This section searches 11 crystals that contain copper for a bulk modulus of 63 GPa within 5 GPa. Each candidate is calculated in turn with PET-MAD-S 1.6 in UPET. Earlier calculations give the formation energy of each candidate, as the following table lists.

\begin{tabular}{lrr}
\hline
candidate & structure & formation energy (eV/atom) \\
\hline
Cu2HgSiSe2S2 & Fmm2 & -0.429 \\
InCuSeS & P3m1 & -0.518 \\
Mg4Cu3AuSn4 & P-43m & -0.257 \\
InCuAg2 & I-4m2 & 0.039 \\
InCuAg5Sn & Pmm2 & 0.026 \\
CuGeAsS & R3m & -0.272 \\
Cu3Ag3Sn2 & Pm & 0.094 \\
Ga2CuGeN4 & P-6m2 & -0.025 \\
CuPtIrRu & P3m1 & 0.042 \\
CuAg2AsSe4 & Ama2 & -0.069 \\
AlCuAg & P3m1 & 0.006 \\
\hline
\end{tabular}

For crystals that contain copper, earlier results link a higher formation energy to a mostly higher bulk modulus, and the search relies on this link.

For the first candidate, InCuAg5Sn, the calculation yields 82 GPa.

To bring the result down, we take a crystal with a lower formation energy, namely Ga2CuGeN4 at -0.025 eV/atom. Its result is 194 GPa.

Contrary to the rule of thumb, Ga2CuGeN4 takes the result further from the target, which shows that the formation energy is not all that counts. We continue with InCuSeS, whose formation energy is lower at -0.518 eV/atom, because the last result is too high. This yields 62 GPa.

The result matches the target within the tolerance, which identifies this crystal as the one sought.